### Finding a target formation energy among crystals of the Cu3Au type that contain silver

The goal here is to find, among 9 crystals of the Cu3Au type that contain silver, one with a formation energy of 0.18 eV/atom, within 0.02 eV/atom. Candidates were calculated one after another with SevenNet-0 in SevenNet. We already know the mean atomic mass for all candidates, as shown below.

```
candidate,mean atomic mass (u)
MgAg3,87.0
TaAg3,126.1
InAg3,109.6
NbAg3,104.1
VAg3,93.6
NiAg3,95.6
Ag3W,126.9
TiAg3,92.9
HfAg3,125.5
```

Within crystals of the Cu3Au type that contain silver, the mean atomic mass and the formation energy have mostly risen together in earlier results: a higher mean atomic mass, a higher formation energy. That helps decide where to look.

The search begins with NbAg3, which gives 0.34 eV/atom.

The result lies above the target. We therefore moved to a lower mean atomic mass and tried NiAg3 (95.6 u), which gives 0.17 eV/atom.

The search is finished: this is the crystal that was sought, found after two runs.